The target is a band gap of 1.5 eV ± 0.2 eV. Among 8 crystals of space group C2, candidates are calculated one by one using PBE+D3(BJ) (CP2K). Structural relaxation was performed with PBE before the property calculations. Prior values of mean atomic mass for every candidate are given in the table below.

| candidate | mean atomic mass (u) |
|---|---|
| Li4AlGa2InO8 | 27.31 |
| Si2SnCO8 | 26.24 |
| SiGe7Sn2C10 | 44.70 |
| LiAlSiGeO6 | 23.06 |
| Al3In2As5 | 68.52 |
| CuAuSn4Bi4 | 157.13 |
| Au9HgSn2 | 184.23 |
| Si3GeO8 | 23.74 |

Among crystals of space group C2, previous calculations indicate that those with a higher mean atomic mass mostly have a smaller band gap, which is used to select the next candidate.

For Si2SnCO8, the first candidate, the calculated band gap is 2.9 eV.

Since the result is too high, the next candidate has a higher mean atomic mass. Al3In2As5, with 68.52 u, gives 0.8 eV.

A straight line through the last two results places the target at a mean atomic mass of about 54.43 u. The closest remaining candidate is SiGe7Sn2C10 (44.70 u), which gives 1.5 eV.

This crystal is therefore identified as the one sought, and no further candidates are examined.